## Screening crystals that contain silicon for a chosen mean nearest-neighbour distance

Out of 13 crystals that contain silicon, which has a mean nearest-neighbour distance of 2.319 Å, within 0.030 Å? I computed candidates one after another with PET-OMat-S in UPET 0.3.1. Each candidate's mean atomic mass is known in advance:

```
candidate      structure  mean atomic mass (u)
ZrRuSi2           Pmc2_1                  62.1
Ru3Si              Fm-3m                  82.8
TiCoRuSi6           I4mm                  41.8
VPdSiGe               Pm                  64.5
SrHg2Si2          I4/mmm                 109.0
Si3GeO8             Immm                  23.7
TiTa3Si2            Fmm2                 107.8
SiGeO4          P2_12_12                  27.5
Si3Ge             Pmn2_1                  39.2
CoPtSiGe              Pm                  88.7
Co4Ni2PtIrSi8         Cm                  60.3
TiNiSi2           P4/mmm                  40.7
Zr3VRuMoSi3           Pm                  67.3
```

Among crystals that contain silicon, those with a higher mean atomic mass have mostly had a larger mean nearest-neighbour distance in earlier results. That guides which candidate to try.

1. Starting with TiTa3Si2: 2.599 Å.
2. Above the target. A lower mean atomic mass is tried with Ru3Si (82.8 u), which gives 2.608 Å.
3. The result of Ru3Si moved away from the target, so the mean atomic mass is only part of the picture. Since the value is too high, the next candidate is Co4Ni2PtIrSi8, whose mean atomic mass is lower (60.3 u). Result: 2.303 Å.

This crystal fits, so the search stops.